The pressure at which the lattice parameter a of Pt2Si (I4/mmm) reaches 3.913 Å, within 0.002 Å, is sought by calculations with PBEsol in GPAW 26.7.0. Calculations can be carried out at 0, 2, 4, 6 and 8 GPa and at no other settings.

At 4 GPa, a value of 3.916 Å is obtained in the first run.
Because pressure usually shortens the lattice parameters, and the value so far is too high, the search was moved to 8 GPa. A value of 3.900 Å was found.
The results at 4 GPa and 8 GPa bracket the target. A run at 6 GPa is therefore made and yields 3.908 Å.
No setting gives a result within the tolerance. The target of 3.913 Å lies between the results for the neighbouring settings 4 GPa and 6 GPa, but neither is close enough. The closest is 4 GPa, with 3.916 Å. A straight line between the two results reaches 3.913 Å at about 4.8 GPa.